## The mean nearest-neighbour distance of Si5Ge3 (Cmm2) as a function of pressure

Using CHGNet 0.3.0 in the chgnet package, I searched for the pressure that brings the mean nearest-neighbour distance of Si5Ge3 (Cmm2) to 2.368 Å, within 0.003 Å. Runs can be done at 0, 2, 4 and 6 GPa and at no other setting.

My first run was at 0 GPa. It gave 2.395 Å. The current value is too high. Pressure usually brings the atoms closer together, so I chose 4 GPa as the next setting. It gave 2.359 Å. The runs at 0 GPa and 4 GPa bracket the target. I tried 2 GPa, in between, and got 2.375 Å. This search ended without a match. 2 GPa and 4 GPa are next to each other among the available settings, and their results enclose 2.368 Å, yet both fall outside the tolerance. I record 2 GPa as the closest, with 2.375 Å. Interpolating linearly between them puts the target at about 2.9 GPa.